Target: a mean nearest-neighbour distance of 2.0301 Å for InAgO2 (R-3m), within 0.0060 Å. Variable: pressure. Method: PBEsol in VASP. Runs are available only at 0, 5, 10 and 20 GPa.

Run 1 at 0 GPa yields 2.0898 Å. Pressure usually brings the atoms closer together. With the value too high, the next run uses 10 GPa and gives 2.0490 Å. Not far enough yet. Continuing in the same direction to 20 GPa: 2.0187 Å. No setting meets the tolerance. The target 2.0301 Å lies between the results of the neighbouring settings 10 GPa and 20 GPa, but neither is close enough. The closest is 20 GPa, at 2.0187 Å. Linear interpolation between the two reaches the target at about 16.2 GPa.